The aim is to find the share of Ti replaced by Ge that brings the volume per atom of TiO2 (Fd-3m) to 21.02 Å³, with a tolerance of 0.20 Å³. Runs were done with PBEsol in the unnamed code. Runs can only be performed at the following settings: 0, 25, 50, 75 and 100 %.

A first calculation was made at 25 %, giving 23.36 Å³. As the result is too high and the direction is not yet clear from one point, 0 % was tried as well. This gives 24.11 Å³.

As the last step moved away from the target, a run at 75 % on the opposite side was made. It yields 21.76 Å³. From a straight line through the two most recent results, the target should be met near 99 %. The run was made at 100 %, the nearest possible setting, giving 20.92 Å³. The result is close enough to the target of 21.02 Å³, and four runs were needed in total.

Each of the runs discussed above is collected in the table that follows, ordered as they were run.

| share replaced (%) | volume per atom (Å³) |
|---|---|
| 25 | 23.36 |
| 0 | 24.11 |
| 75 | 21.76 |
| 100 | 20.92 |